Which thickness of a film with (110) faces brings the minimum direct gap of SrCaTe2 (P4/mmm) to 2.618 eV, give or take 0.007 eV? The calculations below, done with HSE06@PBE in GPAW 26.7.0, settle it. For the structures themselves, a prior relaxation with r2SCAN was used. Settings other than 9.7, 12.9, 16.2 and 19.4 Å could not be run, so only those values are covered.

A first run at 19.4 Å yields 2.594 eV. With the first run at the end of the range already too low, the search could only move one way. Running 12.9 Å gave 2.677 eV. Between 12.9 Å and 19.4 Å the target is crossed, so 16.2 Å comes next. That gives 2.622 eV. With that, the target is met within tolerance and no further runs are needed.